Reaching a target density in Pb5Te4Se (R-3m) through the strain along [11-20] under uniaxial stress

The task is to find the strain along [11-20] under uniaxial stress that gives Pb5Te4Se (R-3m) a density of 8.386 g/cm³ within 0.007 g/cm³. Each run is a PBEsol calculation in VASP 6.6.1. Only -4.5, -3, -1.5 and 0 % are available as settings for the runs.

Starting at 0 %, the result is 8.340 g/cm³.

So far the value is too low. The next setting follows from the fact that stretching a crystal usually lowers its density, which points to −3 %. Its result is 8.431 g/cm³.

A straight line through the last two runs reaches the target at about −1.5 %. The nearest available setting is −1.5 %, which gives 8.385 g/cm³.

This is close enough to 8.386 g/cm³, and the search ends after three runs.